# How the biaxial strain in the (0001) plane sets the density of TaWMoN3 (R3)

To find the biaxial strain in the (0001) plane for which the density of TaWMoN3 (R3) equals 13.59 g/cm³ within 0.03 g/cm³, we run a series of r2SCAN calculations in the unnamed plane-wave code. Runs are only possible at the following settings: -1.5, -0.75, 0, +0.75 and +1.5 %.

Our first run is at 0 % and gives 13.45 g/cm³.

It is well established that stretching a crystal usually lowers its density. With the current value too low, the sensible next choice is -1.5 %, and it yields 13.74 g/cm³.

A straight line through the last two runs reaches the target at about -0.72 %. The nearest available setting is -0.75 %, which gives 13.59 g/cm³.

The result falls within the tolerance, which completes the search in three runs.